Calculations with LDA in SIESTA serve to find the strain along [001] under uniaxial stress that brings the minimum direct gap of Si3GeSn2N8 (Pm) to 1.891 eV, to within 0.004 eV. All structures were first relaxed with r2SCAN and then used for these calculations. Calculations are available only at -2.4, -1.2, 0, +1.2 and +2.4 %, so the answer must be chosen from these settings.

Starting at +1.2 % gives 1.908 eV. The value is too high so far, and the direction of change is not yet known, so +2.4 % is tried next. The result is 1.919 eV.

From a linear estimate based on the last two runs, the target should lie near -0.7 %. The run at -1.2 %, the nearest available setting, gives 1.867 eV. A linear estimate from the last two results puts the target at about +0.5 %, so the run is made at 0 %, the closest setting available, and gives 1.891 eV. With this result inside the tolerance, the search stops.